Locating a target mean nearest-neighbour distance among crystals of space group P-6m2

A mean nearest-neighbour distance of 2.45 Å, to within 0.04 Å, is the aim of a search among 11 crystals of space group P-6m2. Candidates are calculated one at a time with rev-vdW-DF2 in VASP 6.6.1.

The table below gives the mean atomic mass, which is known beforehand for each candidate.

```
candidate  mean atomic mass (u)
ZnGa2GeO6                 37.34
VCoTe4                   103.38
TaW3Se8                  113.69
ZnGa2SiO6                 32.89
ZnGa2SnO6                 41.95
Nb2WS6                    62.45
WBiBr                    157.57
VSbS4                     50.16
MgSnTe2                   99.55
MoAsI                     99.26
Mo2Te3Se                 108.95
```

It is known from earlier results for crystals of space group P-6m2 that the mean nearest-neighbour distance is mostly larger when the mean atomic mass is higher. The search is directed accordingly. For WBiBr, taken first, the mean nearest-neighbour distance is found to be 2.80 Å. The value lies above the target. The next candidate, TaW3Se8, has a lower mean atomic mass (113.69 u) and yields 2.56 Å. With a straight line through the last two results, the target is placed at a mean atomic mass of about 93.58 u. Of the candidates left, MoAsI is nearest, at 99.26 u, and the result is 2.68 Å. Against the rule of thumb, the result for MoAsI lies further from the target, so other factors besides the mean atomic mass must play a role. The search continues. Since the target has been exceeded, Nb2WS6 is chosen for its lower mean atomic mass of 62.45 u, and it gives 2.45 Å. Nb2WS6 meets the target with 2.45 Å, after four runs.